This section records a search for the pressure that brings the basal-plane lattice thermal conductivity at 300 K of Ca2PI (R-3m) to 7.4 W/(m K), with a tolerance of 0.2 W/(m K). All runs use PET-OMat-S in UPET. Calculations are available only at the following settings: 0, 2, 4 and 8 GPa.

The first run, at 4 GPa, gives 4.8 W/(m K).

Too low so far. To find out which way to move, a second run is made at 8 GPa, and it yields 7.3 W/(m K). That is close enough to 7.4 W/(m K), and no further runs are made. In total two runs were needed.